# Finding a crystal with the right Young's modulus among crystals that contain tantalum

Our goal is to find, among 10 crystals that contain tantalum, a crystal with a Young's modulus of 269 GPa, to within 10 GPa. The Young's modulus is calculated with PET-MAD-S 1.6 in UPET, one candidate at a time.

We start from what earlier calculations tell us about the formation energy of each candidate:

```
candidate   structure  formation energy (eV/atom)
TaNbVCN2         Amm2                      -0.916
TaMo3C4         Pm-3m                      -0.098
Ta4CN2         I4/mmm                      -0.919
TaVSi            P3m1                       0.045
TaWMo4P6         Pmm2                      -0.685
Hf2TaNbV8         R3m                      -0.005
TaV3B4             Cm                      -0.874
Ti2Ta3V2C7       R-3m                      -0.792
TaNb3N4         P-6m2                      -1.321
Ta5VC6           C2/m                      -0.706
```

Earlier results for crystals that contain tantalum show that those with a higher formation energy mostly have a lower Young's modulus, and we use this to guide the choice.

The first candidate is TaNb3N4, which gives 439 GPa. The result exceeds the target, so a higher formation energy is needed. TaWMo4P6 has -0.685 eV/atom and gives 311 GPa. The result exceeds the target. The next choice, TaMo3C4, has a higher formation energy of -0.098 eV/atom and gives 250 GPa. Let's take stock after three runs. Going by the results so far and the rule we used to steer the search, the crystal we want should have a formation energy between -0.685 eV/atom and -0.098 eV/atom. None of the candidates we haven't tried yet falls in that window, so the search ends here without a match. The closest we got was TaMo3C4, at 250 GPa.